Calculations (PBEsol, GPAW) are used to find at which biaxial strain in the (10-10) plane the density of Ti2C (R-3m) equals 4.75 g/cm³, to within 0.01 g/cm³. Only the settings -1.5, -1, -0.5 and 0 % are available for calculation.

A first run at 0 % gives 4.65 g/cm³. Because stretching a crystal usually lowers its density, and the value obtained so far is too low, the search was moved to -1 %. This run gave 4.71 g/cm³.

A straight line through the last two runs reaches the target at about -1.67 %. The nearest available setting, -1.5 %, gives 4.75 g/cm³. This meets the target of 4.75 g/cm³ within the tolerance. No further runs were made.

A record of all runs, in chronological order, is given below.

| strain (%) | density (g/cm³) |
|---|---|
| 0 | 4.65 |
| -1 | 4.71 |
| -1.5 | 4.75 |